Search over share of In replaced by Al for In8Sb3As2P3 (Pm). Goal: formation energy -0.47 eV/atom ± 0.01 eV/atom. Each run uses r2SCAN in VASP. Runs are available only at 0, 12.5, 62.5, 87.5 and 100 %.

Starting at 0 %, the calculation gives -0.29 eV/atom. Run one sat at the edge of the available settings and came out too high. With one side left to search, 12.5 % is next. Result: -0.31 eV/atom. The value moved toward the target without reaching it, so the next run goes further, to 62.5 %. It gives -0.39 eV/atom. Right direction, too short a step. The next run, at 87.5 %, gives -0.44 eV/atom. The step was in the right direction but too small. At 100 %, further along, the result is -0.47 eV/atom. The target is -0.47 eV/atom, and this result is within tolerance. The search ends after five runs.